We search 11 crystals with the zinc-blende structure for an estimated Vickers hardness of 18 GPa, allowing 1 GPa. The estimated Vickers hardness of each candidate is computed separately with PW91 in GPAW. For each candidate, the bulk modulus is known from earlier calculations and is shown below.

```
candidate	bulk modulus (GPa)
AlSb	50.2
AlP	83.2
GaAs	62.7
AlAs	68.0
InAs	50.1
InP	61.0
GaSb	46.0
InSb	37.6
GaP	79.3
InN	124.1
BAs	132.6
```

The choice is guided by earlier results for crystals with the zinc-blende structure: where the bulk modulus is higher, the estimated Vickers hardness is mostly higher as well.

The calculation for AlAs, the first candidate, yields an estimated Vickers hardness of 6 GPa.

The result falls short of the target. We move to a higher bulk modulus and take InN (124.1 GPa), which yields 8 GPa.

This is too low, so the next candidate has a higher bulk modulus: BAs, with 132.6 GPa. It gives 19 GPa.

The result for BAs, 19 GPa, is close enough to 18 GPa. That ends the search after three runs.